The volume per atom of Al2In3Sb5 (Imm2) depends on the share of In replaced by Ga. Target: 31.8 Å³, tolerance 0.2 Å³. Each run is a PET-OMat-S calculation in UPET 0.3.1. We can run at 0, 33.3, 66.7 and 100 % and at no other setting.

First run, at 33.3 %: 32.5 Å³. Too high. The direction is not yet known. A probe at 66.7 % gives 31.3 Å³. No available setting hits the target. 31.8 Å³ lies between the results of the adjacent settings 33.3 % and 66.7 %, and both are outside the tolerance. The nearer one is 66.7 %, at 31.3 Å³. A linear estimate places the target at about 53 %.